Dependence of the uniaxial stress of TaSi3C4 (P3m1) on the strain along [0001] under uniaxial stress

This section describes how I searched for the strain along [0001] under uniaxial stress at which the uniaxial stress of TaSi3C4 (P3m1) equals -3.190 GPa within 0.700 GPa, with calculations at the PET-MAD-S 1.6 level in UPET 0.3.1. Only -1.6, -0.8, +0.8 and +1.6 % can be used as settings.

At +0.8 %, the first calculation yields 3.076 GPa. I found the value to be too high. As more stretching needs more tensile stress, the next setting to try was -1.6 %, and it gave -6.886 GPa. A linear estimate from the last two points gives about -0.71 %, so I chose the nearest available setting, -0.8 %. This yields -3.625 GPa. The value is within the tolerance, so the search was complete after three runs.